Using LDA in VASP, we calculate the electron affinity of 11 films that contain phosphorus one by one until one reaches 4.25 eV within 0.09 eV. Before these calculations, we relax the crystal structures with PBEsol. The following table collects the band gap of the candidates, taken from earlier calculations.

```
candidate         crystal structure                    film  band gap (eV)
AlIn2AsP2(11-20)               P3m1                   4.1 Å          1.748
AlIn4As2P3(010)                  Cm                   8.3 Å          1.173
TlSbPBr(11-20)                  R3m                   4.0 Å          1.026
Al5As4P(100)                   Imm2                   4.0 Å          1.927
Al3AsP2(11-20)                 P3m1                   9.8 Å          0.820
AlPO4(001)                     P2_1                   4.5 Å          5.550
In3As2P(110)                      –  13 Å, P at the surface          0.492
CaLiP(10-10)                  P-62m                  12.0 Å          0.925
NaPN2(110)                    I-42d                  10.5 Å          2.891
AsP(11-20)                      R3m                   5.4 Å          0.252
ThHfAg2P2O2(100)                  –  8 Å, Hf at the surface          0.198
```

The choice follows a trend in earlier results for films that contain phosphorus: a larger band gap usually comes with a smaller electron affinity.

Our first calculation, on AsP(11-20), returns 4.92 eV. Since the value lies above the target, we choose a larger band gap and calculate AlIn4As2P3(010) (1.173 eV), which gives 4.23 eV. That matches the target of 4.25 eV, and the search stops after two runs.